# Adjustment of biaxial strain in the (001) plane toward a set effective electron mass for WSnO5 (Pmn2_1)

The target was an effective electron mass of 0.433 mₑ for WSnO5 (Pmn2_1), within 0.020 mₑ, reached by varying the biaxial strain in the (001) plane. The calculations used vdW-DF2 in SIESTA. The crystal structures had been relaxed with PBE before these calculations. Runs were possible only at -3, -2, -1 and 0 %.

Run 1 was made at -2 % and gave 0.534 mₑ. Too high, but one point did not fix the direction. A second run at 0 % gave 0.755 mₑ. A straight line through the last two runs reached the target at about -2.9 %. The nearest available setting, -3 %, gave 0.442 mₑ. As this lay within the tolerance, the search stopped here, having used three runs.